Among 10 crystals that contain sulfur, one with an effective hole mass of 0.235 mₑ is sought. The tolerance is 0.040 mₑ. Calculations use TASK in VASP and cover one candidate per run. Before these calculations, all structures were relaxed with r2SCAN.

The minimum direct gap of each candidate is known from earlier calculations. The values are listed below.

| candidate | structure | minimum direct gap (eV) |
|---|---|---|
| MgCd2Se2S | P3m1 | 2.060 |
| LiAlS2 | I-42d | 5.146 |
| ZnAlSbS | R3m | 0.988 |
| Cu2B2SeS3 | C2 | 2.169 |
| TeSO6 | R-3 | 2.368 |
| Mg3Zn3Se2S4 | P3m1 | 3.414 |
| Ag2HgSnS4 | Ama2 | 0.420 |
| Zn3Hg3Se2S4 | P3m1 | 1.272 |
| HfSnS4 | I-4 | 2.532 |
| MgPb2Se2S | P3m1 | 1.964 |

For crystals that contain sulfur, earlier results link the minimum direct gap to the effective hole mass. A larger minimum direct gap mostly means a larger effective hole mass. Candidates are chosen accordingly.

First, Zn3Hg3Se2S4 is tried. Its effective hole mass is 0.391 mₑ. The value lies above the target. So the next candidate should have a smaller minimum direct gap. ZnAlSbS is chosen, at 0.988 eV. Its result is 0.263 mₑ. The tolerance is met. This crystal is the result of the search.